# A hunt through crystals of space group P3m1 that contain arsenic for a given Debye temperature

The search covers 12 crystals of space group P3m1 that contain arsenic. The goal is a Debye temperature of 325 K, within 20 K. One by one, candidates get a PBE calculation in CP2K 2026.2.

One property is known from the start: the mean atomic mass. The table lists it for every candidate.

| candidate | mean atomic mass (u) |
|---|---|
| AlB2AsP2 | 30.9 |
| Al3As2P | 43.6 |
| Al2AsP | 40.0 |
| Al2AsN | 35.7 |
| AlIn2AsP2 | 65.6 |
| Al2InAs3 | 65.6 |
| GaInAsN | 68.4 |
| B3AsPN | 25.4 |
| InSbAsN | 81.4 |
| Al3AsP2 | 36.3 |
| B3SbAsP | 43.3 |
| B3BiSbAs | 73.0 |

A rule of thumb guides the next pick. In earlier results for crystals of space group P3m1 that contain arsenic, those with a higher mean atomic mass mostly have a lower Debye temperature.

1. For Al2AsP, the first candidate, the Debye temperature is 447 K.
2. The result is above the target. We turn to a crystal with a higher mean atomic mass: Al3As2P, at 43.6 u. Its result is 429 K.
3. To bring the value down, we need a higher mean atomic mass. AlIn2AsP2 has 65.6 u and gives 314 K.

So the search has found its crystal. It took three runs.